Using Stillinger-Weber in LAMMPS, we look for the share of Se replaced by Te that brings the mean nearest-neighbour distance of ZnHgSeS (P3m1) to 2.4401 Å, with a tolerance of 0.0020 Å. The available settings are limited to 0, 25, 50, 75 and 100 %.

At 50 %, the first calculation yields 2.4499 Å. Since the value is too high and one run shows no direction, we add a run at 75 %. It comes out at 2.4608 Å. Drawing a straight line through the last two results, we expect the target near 28 %. We take the closest available setting, 25 %, and get 2.4403 Å. The result is close enough to the target, so we are done after three runs.